Among 15 crystals that contain cadmium, I searched for one whose Young's modulus is 55.4 GPa to within 5.0 GPa. Each candidate was calculated separately with MACE-MPA-0 in MACE. The mean nearest-neighbour distance of each candidate is known from earlier calculations and is listed below.

| candidate | mean nearest-neighbour distance (Å) |
|---|---|
| MnCdSn2O6 (R3) | 2.10 |
| Mg2ZnCdO4 (Amm2) | 2.01 |
| Be2CdHgS4 (P3m1) | 2.23 |
| MgZn4CdO6 (P3m1) | 2.01 |
| Mg2Zn3CdSe6 (P3m1) | 2.53 |
| Zn7CdO8 (Amm2) | 2.01 |
| ZnAlGa3CdO8 (Cm) | 1.93 |
| MgZnCd4O6 (P3m1) | 2.10 |
| Ca2Mg2CdO5 (Immm) | 2.22 |
| CdCu2GeO4 (P-3m1) | 1.91 |
| Mg3CdSiSnO8 (R3m) | 1.91 |
| ZnAl3GaCdO8 (R3m) | 1.96 |
| GaInCdTe4 (P222) | 2.74 |
| CdCo2O3 (I-4m2) | 2.04 |
| Zn3Cd2Se4S (R3m) | 2.49 |

For crystals that contain cadmium, earlier results show that a larger mean nearest-neighbour distance mostly goes with a lower Young's modulus, and I choose the next candidate on that basis.

1. Starting candidate: GaInCdTe4, result 33.1 GPa.
2. The result is below the target. Next came Mg2Zn3CdSe6, with a smaller mean nearest-neighbour distance of 2.53 Å, which gave 51.9 GPa.

This crystal is the one I was looking for.